At which thickness of a film with (010) faces does the band gap of AlBN2 (Pmc2_1) reach 2.034 eV, within 0.001 eV? This is answered by calculations with PBEsol in GPAW. Runs can be carried out at 5, 10, 15 and 20.1 Å, and at no other setting.

Starting at 10 Å, the calculation gives 2.028 eV.

With the value below the target and no trend yet known, the next run is at 20.1 Å. It yields 2.033 eV.

Since this value is within the tolerance, no further run is needed. In total, the search took two runs.